For Ge (P6_3/mmc), the pressure that gives a mean nearest-neighbour distance of 2.44 Å, within 0.01 Å, is sought with SevenNet-0 calculations in SevenNet 0.13.0. The search is limited to runs at 0, 1.5, 3 and 6 GPa.

At 0 GPa, the result is 2.49 Å.

So far the result is too high, and pressure usually brings the atoms closer together. The search therefore moves to 1.5 GPa: 2.46 Å.

On a straight line through the last two points, the target lies at about 2.5 GPa. A run at the nearest setting, 3 GPa, gives 2.44 Å.

That meets the target of 2.44 Å within tolerance. The search stops here, after three runs.